We look among 9 crystals that contain phosphorus for one whose effective hole mass equals 0.877 mₑ to within 0.006 mₑ. Each candidate in turn receives an r2SCAN+D4 calculation in the unnamed plane-wave code.

The table below lists the band gap for every candidate, taken from earlier calculations.

```
candidate         band gap (eV)
Al5As2P3 (R3m)            1.693
BiSbP2O8 (Pm)             4.361
Al4GaAsP4 (R3m)           1.721
Al2InAsP2 (Cm)            1.829
Ga2In5P7 (R3m)            0.999
Al2In3P5 (I-4m2)          1.661
Al2AsP (P2_1/m)           0.604
Ga2AsP (P2_1/m)           0.687
GaIn2As2P (Cm)            0.643
```

Earlier results for crystals that contain phosphorus show that those with a larger band gap mostly have a larger effective hole mass. This guides the choice of candidates.

The first candidate is Al2InAsP2, and its effective hole mass comes out as 0.293 mₑ.

The value lies below the target. We therefore choose BiSbP2O8, with a larger band gap of 4.361 eV, and obtain 0.874 mₑ.

Here the result agrees with the target of 0.877 mₑ, which identifies this crystal as the one sought.